# Selecting among crystals that contain aluminium by band gap

The aim here is to find which of 14 crystals that contain aluminium has a band gap of 0.707 eV within 0.100 eV, calculating the band gap with PBE+D3(BJ) in GPAW 26.7.0 for one candidate at a time. The geometries were taken from an earlier relaxation with PBEsol.

The mean atomic mass, already known for each candidate, is listed in the following table.

| candidate | structure | mean atomic mass (u) |
|---|---|---|
| Al6SbAs2P3 | C2 | 44 |
| Al2InAsP2 | I-4m2 | 51 |
| Al2Ga4As5P | P3m1 | 62 |
| AlF3 | R-3c | 21 |
| AlGa2InSbAs3 | Pmm2 | 78 |
| Al5Ga3In2Sb10 | Pm | 90 |
| AlGa2InAs4 | Pm | 73 |
| AlGa2In3As6 | P-4m2 | 80 |
| AlAg12SiSb2 | Fmm2 | 100 |
| GaAlP2 | P3m1 | 40 |
| Al2GaInO6 | R3 | 33 |
| Al2GaInO6 | Pm | 33 |
| Al4GaInP6 | P3m1 | 40 |
| AlGaIn2Se6 | Cm | 80 |

Earlier results for crystals that contain aluminium show that those with a higher mean atomic mass mostly have a smaller band gap, and this guided the choice of candidates.

The first calculation, for AlGa2In3As6, gives a band gap of 0.186 eV. As the result falls short of the target, AlGa2InAs4, with a lower mean atomic mass of 73 u, is calculated next and gives 0.227 eV. Since the result lies below the target, the next candidate has a lower mean atomic mass. It is Al2Ga4As5P, at 62 u, and it gives 0.843 eV. No untried candidate lies in the range where the search now points. The results so far, read together with the guiding rule, indicate a mean atomic mass between 62 u and 73 u for the wanted crystal, and every candidate not yet computed lies outside it. The search therefore concludes here, with Al2Ga4As5P at 0.843 eV as the closest result.